**Looking through crystals of space group I4_1/amd for a given density**

We're looking among 8 crystals of space group I4_1/amd for one with a density of 8.2 g/cm³, give or take 0.2 g/cm³. Each candidate is calculated with PBE in VASP 6.6.1, one after the other. Here's the mean atomic mass of each candidate, known before we start.

| candidate | mean atomic mass (u) |
|---|---|
| V | 51 |
| MoS2 | 53 |
| Si2P | 29 |
| Cr | 52 |
| SiC2 | 17 |
| Nb | 93 |
| SnC2 | 48 |
| Ca | 40 |

So for crystals of space group I4_1/amd, the earlier results suggest a rule: when the mean atomic mass is higher, the density is mostly higher too. We use that to pick candidates.

We start with SnC2, and its density comes out at 4.4 g/cm³. We're under the target, so the next candidate should have a higher mean atomic mass. Nb has 93 u, and it comes out at 8.1 g/cm³. The result for Nb is 8.1 g/cm³, which meets the target after two runs altogether.